## Matching a wanted volume per atom among crystals that contain zinc

The question is which of 12 crystals that contain zinc has a volume per atom of 20.6 Å³, within 0.5 Å³. The volume per atom is calculated with PET-OMat-S in UPET, for one candidate at a time. The table lists each candidate with its mean atomic mass, which is already known.

```
candidate            mean atomic mass (u)
Mg3Zn2Cd3Te8 (Pm)                    97.6
Zn4Cd4TeSeS6 (Fmm2)                  69.4
Zn3Se2S (I-4m2)                      64.4
ZnGa2GeN4 (I-42m)                    41.7
Mg3Zn2CdO6 (Cm)                      34.3
Cu2ZnSnS4 (P-42m)                    54.9
Zn2TeSe (R3m)                        84.3
Zn2As3I (C2/c)                       80.4
BaZn2Ni (R3m)                        81.7
CaZnGeSe3 (P-6)                      69.2
Mg5Zn3Se7S (R3m)                     56.4
Mg2ZnPd (P4/mmm)                     55.1
```

The choice is guided by earlier results. For crystals that contain zinc, those with a higher mean atomic mass mostly show a larger volume per atom.

First, Zn4Cd4TeSeS6 is calculated. The result is 24.6 Å³.

This is too high. So the next candidate should have a lower mean atomic mass. It is Mg5Zn3Se7S, with a mean atomic mass of 56.4 u. It gives 25.2 Å³.

The result for Mg5Zn3Se7S moved away from the target. This goes against the rule of thumb. So the mean atomic mass is not all that counts. The search goes on. To bring the result down, we choose ZnGa2GeN4, whose mean atomic mass of 41.7 u is lower. Its result is 11.7 Å³.

A linear estimate from the last two results places the target near a mean atomic mass of 51.4 u. The closest remaining candidate is Cu2ZnSnS4 (54.9 u). It gives 20.3 Å³.

This is the crystal that was looked for. The search ends here.